## Selecting from crystals of space group Fm-3m by maximum zone-centre phonon frequency without LO shift

The question is which of 8 crystals of space group Fm-3m has a maximum zone-centre phonon frequency without LO shift of 925 cm⁻¹ within 10 cm⁻¹. To answer it, we calculate the maximum zone-centre phonon frequency without LO shift with SevenNet-0+D3(BJ) in SevenNet, taking the candidates one by one. From earlier calculations we already know the volume per atom of each candidate, as listed in the following table.

| candidate | volume per atom (Å³) |
|---|---|
| Na2PdF6 | 13.700 |
| BaSrZr2O6 | 14.865 |
| K2PdF6 | 15.903 |
| NaTi2BiO6 | 11.541 |
| Rb2PdF6 | 17.607 |
| Ba2TaAlO6 | 12.834 |
| Cs2PdF6 | 20.183 |
| NaScTi2O6 | 11.122 |

Since earlier results for crystals of space group Fm-3m mostly pair a larger volume per atom with a lower maximum zone-centre phonon frequency without LO shift, we can use the volume per atom to steer the search among these candidates.

Our first choice is Rb2PdF6, for which we obtain 598 cm⁻¹. To raise the result, a candidate with a smaller volume per atom is selected: NaScTi2O6 (11.122 Å³), giving 931 cm⁻¹. That falls within the tolerance, so the search ends here with this crystal after two runs.